The question addressed here is what biaxial strain in the (001) plane gives HfTiO4 (I-4m2) a mean nearest-neighbour distance of 2.0110 Å, allowing a deviation of 0.0004 Å. It is answered by calculations with MACE-MPA-0 in MACE. Runs can be carried out at 0, +0.8, +1.6 and +2.4 % and at no other settings.

The value obtained at +0.8 %, the starting point, is 2.0058 Å. The result up to this point is too low. Given that stretching a crystal usually moves its atoms apart, the setting +2.4 % is taken next, and it gives 2.0113 Å.

As this lies within the tolerance around the target value, 2.0110 Å, the search stops here after two runs. If the results are interpolated, the exact value of 2.0110 Å is expected at about +2.313 %.